Search over pressure for AgAuBr2 (P3m1). Target volume per atom: 25.4 Å³ within 0.1 Å³. Each run is a PET-MAD-S 1.6+D3(BJ) calculation in UPET. The choice is limited to 0, 0.5, 1, 1.5 and 2 GPa. Runs at other settings are not possible.

First setting 0 GPa. The value comes out as 26.8 Å³. The value so far is too high. It is known that pressure lowers the volume per atom. So the next setting is 0.5 GPa. It gives 26.2 Å³. The last two points on a straight line give about 1.17 GPa for the target. The run goes to 1 GPa, the nearest option, and gives 25.7 Å³. By a straight line through the last two results, the target lies near 1.30 GPa. 1.5 GPa is the closest setting available. It yields 25.3 Å³. This is close enough. The search is complete after four runs.